## Finding the right thickness of a film with (10-10) faces for a target band gap in ZnO (wurtzite)

For ZnO (wurtzite), I searched for the thickness of a film with (10-10) faces that sets its band gap to 0.83 eV, within 0.02 eV, using PBE+D3 in VASP. Before these calculations, I had relaxed the crystal structures with PBE. The settings available to me were limited to 5.7, 8.5, 11.4 and 14.2 Å.

At 11.4 Å, the result is 0.90 eV. The value is above the target. With only one point I cannot yet tell the direction, so my second run is at 5.7 Å, giving 1.31 eV. Wrong direction. On the other side, at 14.2 Å, the result is 0.83 eV. Since this is within the tolerance, there was no need for another run.

Laid out in one place, and in the order in which they were made, the runs look like this.

| thickness (Å) | band gap (eV) |
|---|---|
| 11.4 | 0.90 |
| 5.7 | 1.31 |
| 14.2 | 0.83 |